Dependence of the density of CaPd4O8 (R-3m) on biaxial strain in the (0001) plane

We searched for the biaxial strain in the (0001) plane at which the density of CaPd4O8 (R-3m) equals 5.31 g/cm³ to within 0.02 g/cm³. All runs used MACE-MPA-0 as implemented in MACE. No setting other than -3, -1.5, 0, +1.5 and +3 % is accessible to the calculations.

At -3 %, the first calculation gave 5.44 g/cm³. So far the result is too high. It is known that stretching a crystal usually lowers its density. The search therefore moves to 0 %. There the value is 5.30 g/cm³. This lies within the tolerance of the target value. No further runs are needed.